Among 12 crystals that contain mercury, the one with a maximum zone-centre phonon frequency without LO shift of 554.55 cm⁻¹ is to be found, to within 7.00 cm⁻¹. The candidates are calculated one at a time in VASP with rev-vdW-DF2.

Earlier calculations have provided the volume per atom of all candidates. They are collected in the following table.

| candidate | structure | volume per atom (Å³) |
|---|---|---|
| MgHgS2 | R3m | 22.040 |
| ZnHgS2 | P-3m1 | 23.041 |
| HgI | I4/mmm | 35.432 |
| HgCl | I4/mmm | 27.564 |
| HgF | I4/mmm | 18.774 |
| HgGeSe | P3m1 | 25.695 |
| HgSnS2 | R3m | 26.245 |
| Hg2SeS | Amm2 | 23.809 |
| HgSe | P3_221 | 26.464 |
| HgO | Pnma | 16.658 |
| HgBr | I4/mmm | 30.569 |
| HgCl2 | R-3m | 25.871 |

From earlier results it is known that, for crystals that contain mercury, the maximum zone-centre phonon frequency without LO shift is mostly lower when the volume per atom is larger. This rule, which is limited to crystals that contain mercury, is followed here.

The first candidate is HgCl2, for which a maximum zone-centre phonon frequency without LO shift of 210.13 cm⁻¹ is obtained. This result is too low, so a crystal with a smaller volume per atom is chosen next: HgF, whose volume per atom is 18.774 Å³. It gives 326.16 cm⁻¹. A smaller volume per atom should bring the value up, so HgO is chosen, with 16.658 Å³. Its result is 549.99 cm⁻¹. This result lies within the tolerance, and the search among the crystals is stopped here after three runs.